At what biaxial strain in the (110) plane is the volume per atom of ZrO2 (P4_2/nmc) equal to 11.6 Å³, within 0.1 Å³? We answer with PBE runs in VASP. The search is restricted to -3, -1.5, 0, +1.5 and +3 %, since no other settings can be run.

The first run, at −1.5 %, gives 11.3 Å³.

The value is too low. We know that stretching a crystal usually gives it more volume, so 0 % is the setting to try, and it yields 11.6 Å³. Close enough to 11.6 Å³, within the tolerance. Done.